**Choosing the biaxial strain in the (0001) plane that gives GaB5PN5 (P3m1) a wanted volume per atom**

The task is to find the biaxial strain in the (0001) plane that gives GaB5PN5 (P3m1) a volume per atom of 8.121 Å³. The result may differ from the target by 0.030 Å³. Each run uses PBE in VASP 6.6.1. The only settings that can be computed are -2.4, -1.2, 0, +1.2 and +2.4 %.

The search starts at 0 %. The result is 7.793 Å³. At this point the value is too low. The relevant fact is that stretching a crystal usually gives it more volume. This points to +1.2 % as the next setting. The run gives 7.960 Å³. The last two runs define a straight line. That line meets the target at about +2.4 %. The next run is at the nearest available setting, +2.4 %, and gives 8.130 Å³. This value, 8.130 Å³ at +2.4 %, lies within the tolerance. The search ends here after three runs.

The runs described above are summarized in the next table. Their order is the order in which they were made.

| strain (%) | volume per atom (Å³) |
|---|---|
| 0 | 7.793 |
| 1.2 | 7.960 |
| 2.4 | 8.130 |